The aim was a mean nearest-neighbour distance of 2.8431 Å for Pt3Sn (Cu3Au type), within 0.0010 Å, by adjusting the pressure. All runs were PET-OMat-S calculations in UPET. The calculations can only be run at 0, 2, 4 and 6 GPa.

The first run, at 0 GPa, gave 2.8704 Å. Because pressure usually brings the atoms closer together, a value that is too high tells you which side of the range to search. I therefore went to 4 GPa and got 2.8514 Å.

Drawing a straight line through the last two results gives about 5.7 GPa for the target. The closest setting I could use was 6 GPa, and there the result was 2.8426 Å. That falls within the tolerance, so no further runs were needed.